The task is to find, among 12 crystals of space group P3m1, one whose density equals 5.01 g/cm³ within 0.30 g/cm³. Calculations with PBE in the unnamed code are done one candidate at a time.

For every candidate, the mean atomic mass is already known. The table lists it.

| candidate | mean atomic mass (u) |
|---|---|
| Ga2TeS5 | 53.4 |
| Al3Ga3N2 | 39.8 |
| Be3Cd2O3 | 37.5 |
| GaInN2 | 53.1 |
| Hf4H3 | 102.4 |
| Si5C3 | 22.1 |
| ScAlN2 | 25.0 |
| HfIn2Se5 | 100.4 |
| ScTl2PtN3 | 98.7 |
| AlB2P3 | 23.6 |
| NbAs | 83.9 |
| Zn4SO3 | 42.7 |

Among crystals of space group P3m1, a higher mean atomic mass mostly goes with a higher density. We use this to guide the search.

The search starts with Al3Ga3N2, which gives 4.38 g/cm³. The result lies below the target. We therefore turn to a crystal with a higher mean atomic mass: Zn4SO3, at 42.7 u. Its value is 5.03 g/cm³. The search is complete after two runs. This is the crystal sought.